This part of the report searches for the share of Zn replaced by Mg that gives ZnAlSbTe (R3m) a volume per atom of 31.39 Å³, within 0.10 Å³, based on calculations with r2SCAN in GPAW. Only the settings 0, 33.3, 66.7 and 100 % were available for the runs.

The first run, at 33.3 %, gives 29.71 Å³. As the value so far is too low and one run gives no direction, a second calculation at 100 % was carried out, with the result 31.44 Å³. That is within the tolerance, so this run concluded the search. Interpolation between the runs places exactly 31.39 Å³ at roughly 98.1 %.